The target for RhMo (WC type) is a Fermi velocity of 5.07 ×10⁵ m/s, within 0.01 ×10⁵ m/s. The setting to find is the strain along [11-20] under uniaxial stress, and r2SCAN calculations in VASP are used for it. The crystal structures were relaxed beforehand with PBEsol. Only a fixed set of settings can be run here: 0, +0.75, +1.5 and +2.25 %.

Run one is at 0 % and yields 5.12 ×10⁵ m/s.

Too high on the first run, at the edge of the range. Only one direction is left to search. With +0.75 %, the result is 5.07 ×10⁵ m/s.

That is within the tolerance, so the search stops here.